**Finding the biaxial strain in the (001) plane that gives Nd2CuO4 (I4/mmm) a chosen density**

Using VASP 6.6.1 with PBEsol, we search for the biaxial strain in the (001) plane giving Nd2CuO4 (I4/mmm) a density of 7.58 g/cm³, within 0.02 g/cm³. Runs can only be done at -1.5, -0.75, 0, +0.75 and +1.5 %.

First, at 0 %: 7.75 g/cm³. The value so far is too high. Since stretching a crystal usually lowers its density, the next run uses +1.5 %, which gives 7.59 g/cm³. Since this falls within the tolerance, no further run is needed.